Finding the share of Ge replaced by Si at which VMoGe4 (Cmme) reaches a target transverse speed of sound

We sought the share of Ge replaced by Si at which the transverse speed of sound of VMoGe4 (Cmme) reaches 5.186 km/s, within 0.060 km/s, using r2SCAN calculations in the unnamed code. Runs can be carried out only at 0, 25, 50 and 87.5 %, with no intermediate settings.

We began at 0 %, which yields 3.988 km/s. With the first run placed at one end of the range of settings and its result too low, all remaining candidates lie on a single side. Among them, 25 % comes next, and it gives 4.283 km/s. The last step went in the right direction but not far enough, so we continued further to 50 %, which gives 4.603 km/s. According to a linear estimate from the last two runs, the target is reached at about 96 %. At 87.5 %, the closest available setting, we find 5.198 km/s. This value is within the tolerance, so the search ends after four runs.